Calculations with SevenNet-l3i5 in SevenNet are used to find the share of Sn replaced by Ge at which the lattice parameter c of Sn3N4 (P6_3/m) equals 3.2286 Å to within 0.0200 Å. Within this work, runs are possible at 0, 16.7, 66.7, 83.3 and 100 % and at no other settings.

The first run, at 16.7 %, gives 3.4256 Å.

One run does not reveal in which direction a lower value lies, so a second run is made at 83.3 %. The result is 3.1720 Å.

Drawing a straight line through the last two results puts the target at about 68 %, so the next run is at 66.7 %, the nearest setting available. It gives 3.2261 Å.

Here the tolerance is met, and the search stops after three runs in total.

For reference, every run discussed in this section is collected in the following table in chronological order.

| share replaced (%) | c (Å) |
|---|---|
| 16.7 | 3.4256 |
| 83.3 | 3.1720 |
| 66.7 | 3.2261 |